The aim is to find, among 14 crystals of space group P1, one with a band gap of 2.17 eV within 0.10 eV. Candidates are calculated one after the other with r2SCAN in GPAW.

The known mean atomic mass of the candidates is as follows.

```
candidate       mean atomic mass (u)
Zn2Sn2SbAsP2                    78.4
Zn2Si2SbAsP2                    55.7
Al4Co2CuPt                      60.6
Si3Ge2SnPb2C4                   67.6
Zn2Pb2SbAsP2                   100.5
Mg3Si2Ge2SnN8                   31.6
MgZnIn2Si2N6                    38.3
Zn12Te10SeS                     90.5
Zn2Ge2SbAsP2                    66.8
SiGeSO3                         30.1
CdAg2HgAs2S6                    72.6
In2CdSnAs3P                     89.6
Mg3Zn2Cd5Se4S6                  63.7
Zr2HfTiO8                       44.7
```

Since earlier results for crystals of space group P1 mostly pair a higher mean atomic mass with a smaller band gap, the candidates are chosen accordingly.

The first candidate is Zn2Pb2SbAsP2, with a band gap of 0.00 eV.

This is too low, so a crystal with a lower mean atomic mass is next: Mg3Zn2Cd5Se4S6, with a mean atomic mass of 63.7 u. It gives 1.82 eV.

A straight line through the last two results puts the target at a mean atomic mass of about 56.6 u. Of the remaining candidates, Zn2Si2SbAsP2 comes nearest (55.7 u) and gives 1.11 eV.

Contrary to the rule of thumb, Zn2Si2SbAsP2 lies further from the target. The mean atomic mass alone does not decide the result, and the search goes on. Being below the target, this calls for a lower mean atomic mass. MgZnIn2Si2N6, at 38.3 u, gives 2.25 eV.

The crystal matches the target value 2.17 eV within the tolerance, which ends the search.